**Locating the share of Ti replaced by Mg that yields a desired lattice parameter c for TiSi2 (Fddd)**

For TiSi2 (Fddd), we vary the share of Ti replaced by Mg until the lattice parameter c matches 8.52 Å to within 0.01 Å, calculated with HSE06 in the unnamed plane-wave code. Runs can be carried out only at 0, 6.25, 12.5 and 25 %, with no intermediate settings.

A first calculation at 25 % returns 8.67 Å. The first run used a setting at one end of the available range and gave a value above the target, so only settings on one side remain. The next run, at 6.25 %, gives 8.52 Å. The search is complete after two runs, since this value matches the target within the tolerance.